A target transverse speed of sound among crystals that contain chlorine

Out of 15 crystals that contain chlorine, one is sought whose transverse speed of sound equals 1.576 km/s within 0.050 km/s. The transverse speed of sound is computed candidate by candidate with LDA in VASP.

The mean atomic mass is already known for every candidate. The table below lists it.

| candidate | structure | mean atomic mass (u) |
|---|---|---|
| Li5Br2Cl3 | R-3m | 30.09 |
| CaClF | P4/nmm | 31.51 |
| CsCl | CsCl type | 84.18 |
| BaCaCl2F2 | P4mm | 47.72 |
| K2HCl | P4/mmm | 28.66 |
| Cs2Sn2Br3Cl3 | Cm | 84.93 |
| CsBa2PCl2 | P-6m2 | 84.91 |
| CsK3Cl4 | Im-3m | 49.00 |
| CsK2Cl3 | C2/m | 52.91 |
| K2TeCl6 | Fm-3m | 46.50 |
| Tl2TeCl6 | Fm-3m | 83.23 |
| Cs2TeCl6 | Fm-3m | 67.35 |
| Rb2TeCl6 | Fm-3m | 56.80 |
| RbAg3Cl4 | Pm-3m | 68.86 |
| BaCl2 | fluorite | 69.41 |

In crystals that contain chlorine, the transverse speed of sound and the mean atomic mass have mostly varied in opposite directions in earlier results. The search relies on this tendency when choosing candidates. The search starts with K2HCl, which gives 2.529 km/s. The value exceeds the target, so the search moves to a higher mean atomic mass. The next candidate, Cs2TeCl6, has 67.35 u. It yields 1.573 km/s. The candidate Cs2TeCl6 gives 1.573 km/s and so meets the target of 1.576 km/s. In all, two runs were made.